The aim is to find the pressure that gives YTaO4 (P2/c) a volume per atom of 12.128 Å³, to within 0.050 Å³. Runs with PBE in VASP 6.6.1 settle the question. Runs are available only at the following settings: 0, 5, 10 and 15 GPa.

Starting at 0 GPa, the calculation gives 12.597 Å³.

Going to 5 GPa is the natural next step, because the value is too high and pressure lowers the volume per atom. The run at 5 GPa gives 12.161 Å³.

That is within the tolerance, so the search ends here.